This section locates, by MACE-MPA-0+D3(BJ) calculations in MACE, the share of O replaced by Cl for which the distance to the site's neighbours of BiVO4 (I4_1/a) equals 2.3427 Å within 0.0080 Å. Calculations are available only at 0, 3.12, 6.25 and 12.5 %.

We begin at 0 %, which gives 1.7530 Å.

Because the first run, at the end of the range, produced a value below the target, the search continued on the only side left. The run at 6.25 % gave 2.3643 Å.

With the target bracketed by 0 % and 6.25 %, the next calculation is at 3.12 %, yielding 2.3445 Å.

The target of 2.3427 Å is thus met within the tolerance, and the search stops here.

An interpolation between the runs puts the setting for exactly 2.3427 Å at about 3.11 %.